At which share of P replaced by Te does the lattice parameter b of Au2P3 (C2/m) reach 14.525 Å, within 0.030 Å? Calculations with PBEsol in VASP answer this. Runs are possible only at 0, 5.56, 8.33 and 16.67 %.

At 0 %, the first run gives 14.459 Å. The first value was too low, and it came from an end setting. Only one direction is open. The next run uses 8.33 % and gives 14.715 Å. The results at 0 % and 8.33 % bracket the target. The next run is at 5.56 %, which lies in between. It gives 14.629 Å. Settings 0 % and 5.56 % are neighbours. The target 14.525 Å lies between their results. Neither result is close enough. 0 % comes closest, with 14.459 Å. On a straight line between the two, the target is reached at about 2.2 %.